# GeO2 (rutile): setting the band gap with the thickness of a film with (100) faces

Using LDA in VASP, we look for the thickness of a film with (100) faces that brings the band gap of GeO2 (rutile) to 2.33 eV, with a tolerance of 0.02 eV. The available settings are limited to 4.4, 6.6, 8.8 and 11 Å.

Starting at 6.6 Å, the result is 2.42 eV. That is too high, and a single run doesn't tell us which way to go, so a second run is made at 4.4 Å. It gives 2.62 eV. We went in the wrong direction, so we turn around and calculate at 11 Å. The result is 2.21 eV. The target lies between the results at 6.6 Å and 11 Å, so we try 8.8 Å, which lies between them. It gives 2.34 eV. The result falls within the tolerance, so the search is finished after four runs.